## The biaxial strain in the (001) plane that gives W3MoSi8 (C2/m) a chosen volume per atom

The target is a volume per atom of 13.2 Å³ for W3MoSi8 (C2/m), within 0.1 Å³. The setting to vary is biaxial strain in the (001) plane. Each run uses MACE-MPA-0 in MACE 0.3.16. The settings at which a calculation may be performed are restricted to -1.5, 0, +1.5 and +3 %.

At 0 %, the first run yields 13.5 Å³. So far the result was too high. It is known that stretching a crystal usually gives it more volume. That pointed to −1.5 % as the next setting. The run gave 13.2 Å³. This is within the tolerance. The search ends here.